**Locating a target formation energy among crystals of space group I4_1/a**

We want to find, among 16 crystals of space group I4_1/a, one whose formation energy is −1.08 eV/atom to within 0.09 eV/atom. Each candidate is calculated in turn with HSE06 in the unnamed code.

We begin from the volume per atom of each candidate, known from earlier calculations and shown in the table below.

```
candidate  volume per atom (Å³)
CaMoO4                   13.112
LuSbO4                   12.130
SrWS4                    26.622
NbO2                     11.622
CaWS4                    24.623
ScVO4                    10.379
HfGeO4                   10.309
CdWS4                    29.401
MgMoO4                   10.983
LaVO4                    13.381
ScNbO4                   10.867
CaWO4                    13.160
LuVO4                    11.375
BiVO4                    12.656
NbBiO4                   13.353
YNbO4                    12.312
```

Since earlier results for crystals of space group I4_1/a show that a larger volume per atom mostly goes with a higher formation energy, this trend serves as a guide in the search.

1. We begin with LuVO4, which gives −3.07 eV/atom.
2. The value lies below the target, so the next candidate should have a larger volume per atom. We choose SrWS4 (26.622 Å³) and obtain −1.03 eV/atom.

This crystal is the one we were looking for, found after two runs.